At which biaxial strain in the (0001) plane does the mean nearest-neighbour distance of Ni3Pd3Si2Ge (P-6) reach 2.3622 Å, within 0.0020 Å? We answer this with PBEsol calculations in VASP. The calculations can be run at -3, -2, -1 and 0 % and at no other settings.

We start at 0 % and obtain 2.3676 Å. Stretching a crystal usually moves its atoms apart. With the value so far too high, the search continues at -2 %, which yields 2.3466 Å. The target lies between the results at -2 % and 0 %, so the next run is at -1 %. It gives 2.3615 Å. With this result inside the tolerance, the search is complete. By interpolation, the setting for exactly 2.3622 Å is about -0.89 %.